We want to find, among 10 crystals of three elements, one with a maximum zone-centre phonon frequency without LO shift of 365.76 cm⁻¹ give or take 8.00 cm⁻¹. Each candidate is calculated in turn using the unnamed plane-wave code with PBEsol. The table below lists the mean nearest-neighbour distance of each candidate, taken from earlier calculations.

| candidate | structure | mean nearest-neighbour distance (Å) |
|---|---|---|
| Si4GeSn5 | R3m | 2.5447 |
| PdPtCl4 | Pc | 2.2902 |
| Ba2SrF6 | P-3m1 | 2.5598 |
| Nb3P2C | R32 | 2.4141 |
| InAgSn | R3m | 2.9268 |
| NbAlCu2 | P4/mmm | 2.5705 |
| CrMoC2 | P4/mmm | 2.0975 |
| TaNbAl2 | I4/mmm | 2.8056 |
| GaAlSb2 | Pmn2_1 | 2.6488 |
| TiIn2Ag | P3m1 | 2.9092 |

The search draws on a trend seen in earlier results for crystals of three elements: a larger mean nearest-neighbour distance mostly comes with a lower maximum zone-centre phonon frequency without LO shift. To begin, we calculate CrMoC2 and obtain 597.74 cm⁻¹. That is too high, so we move to a crystal with a larger mean nearest-neighbour distance: NbAlCu2, at 2.5705 Å. It gives 296.02 cm⁻¹. Drawing a straight line through the two latest results, we expect the target near a mean nearest-neighbour distance of 2.4612 Å. The closest remaining candidate is Nb3P2C (2.4141 Å), which gives 418.81 cm⁻¹. From the last two results, a linear estimate gives a mean nearest-neighbour distance of about 2.4817 Å. Si4GeSn5, at 2.5447 Å, is the closest remaining candidate, and the calculation gives 370.92 cm⁻¹. This crystal meets the target within the tolerance. The search took four runs in total.